For Hf2Ti3C2N3 (I4/mmm), we search for the biaxial strain in the (001) plane that gives a density of 8.31 g/cm³, within 0.02 g/cm³, using PET-OMat-S as implemented in UPET. We compute this quantity only at 0, +0.8, +1.6 and +2.4 %.

At 0 %, the calculation yields 8.64 g/cm³. With the current value too high, we turn to +0.8 %, because stretching a crystal usually lowers its density. This run yields 8.53 g/cm³. The straight line through the two most recent points crosses the target at roughly +2.40 %. Running at +2.4 %, as close as the settings allow, gives 8.32 g/cm³. The result meets the tolerance, and no further runs are needed.